Which of these 9 crystals that contain nitrogen has a mean nearest-neighbour distance of 1.906 Å, within 0.020 Å? To find out, I calculate the mean nearest-neighbour distance for one candidate at a time with PBEsol in VASP 6.6.1. Below, each candidate is listed with its mean atomic mass, which was known beforehand.

```
candidate,mean atomic mass (u)
Ti4SN4O (Cm),29.6
GaInSbN (Pmn2_1),80.1
Al3B2As2N3 (R3m),29.4
Ta2CN (Imm2),97.0
Ba4Pd8Sb4PN3 (I4mm),98.0
CdSnPN (P3m1),69.0
TiSi4GeN8 (F-43m),24.6
B4As3N (P-43m),35.3
Zr2Hf3N5 (I4/mmm),78.8
```

In earlier results for crystals that contain nitrogen, the ones with a higher mean atomic mass were mostly also the ones with a larger mean nearest-neighbour distance, and that guided the order of the search. Starting with Ta2CN, the result was 2.217 Å. Since the result is above the target, I moved to a lower mean atomic mass and took CdSnPN (69.0 u), which gave 2.302 Å. The result for CdSnPN did not follow the rule of thumb and moved away from the target. The mean atomic mass is clearly not the only thing that matters, so I kept going. Since the result is above the target, I moved to a lower mean atomic mass and took TiSi4GeN8 (24.6 u), which gave 1.887 Å. With 1.887 Å, TiSi4GeN8 meets the target of 1.906 Å. In all, this took three runs.